At which biaxial strain in the (001) plane does the density of Al5Ru3Mo3 (Cm) come to 7.82 g/cm³, within 0.02 g/cm³? This was answered with LDA calculations in SIESTA. Runs were possible only at -2.4, -1.2, 0, +1.2 and +2.4 %.

A first calculation at 0 % returned 7.70 g/cm³. The value so far was too low. Since stretching a crystal usually lowers its density, the next run used -2.4 %, which gave 7.88 g/cm³. From a straight line through the last two points, the target lay at about -1.6 %. A run at the nearest available setting, -1.2 %, returned 7.78 g/cm³. Between -2.4 % and -1.2 %, adjacent among the available settings, the result passed through 7.82 g/cm³. Neither run was within the tolerance, however. The best was -1.2 % (7.78 g/cm³). Linear interpolation placed the target at roughly -1.7 %.